Identifying a crystal with a chosen effective hole mass among crystals that contain antimony

Among 13 crystals that contain antimony, the aim is an effective hole mass of 0.22 mₑ (tolerance 0.02 mₑ). Candidates are calculated one by one using PBE+D3(BJ) in SIESTA 5.4.2.

For each candidate, the band gap is known from earlier calculations and is listed below.

\begin{tabular}{lrr}
\hline
candidate & structure & band gap (eV) \\
\hline
Al3GaSb2As2 & Pmm2 & 0.650 \\
Al8SbP7 & Cm & 0.781 \\
InBSbP & R3m & 0.574 \\
CsSb2Se4 & P-1 & 0.816 \\
AlSb & zinc blende & 1.280 \\
Al2Ga2InSb5 & Imm2 & 0.362 \\
Al6Sb3As2P & P31m & 0.384 \\
BiSbSe2I2 & P2\_1/m & 1.244 \\
Al3SbAsP & Cm & 0.721 \\
Al6Ga2SbP7 & Cm & 0.601 \\
Al5Ga3SbP7 & Cm & 0.480 \\
Ga4SbAsP2 & P-42m & 0.315 \\
Al2Ga2Sb3As & Fmm2 & 0.411 \\
\hline
\end{tabular}

Earlier results for crystals that contain antimony show that a larger band gap mostly goes with a larger effective hole mass, which guides the choice of candidates.

Starting with Ga4SbAsP2, we obtain an effective hole mass of 0.08 mₑ. To raise the result, the search moves to a larger band gap with Al5Ga3SbP7 (0.480 eV), which gives 0.29 mₑ. A straight line through the last two results puts the target at a band gap of about 0.425 eV. Of the remaining candidates, Al2Ga2Sb3As comes nearest (0.411 eV) and gives 0.11 mₑ. No remaining candidate has a band gap in the expected range of 0.411 eV to 0.480 eV, a range that follows from the results and the search rule together. The search therefore stops after three runs. The closest result is 0.29 mₑ, for Al5Ga3SbP7.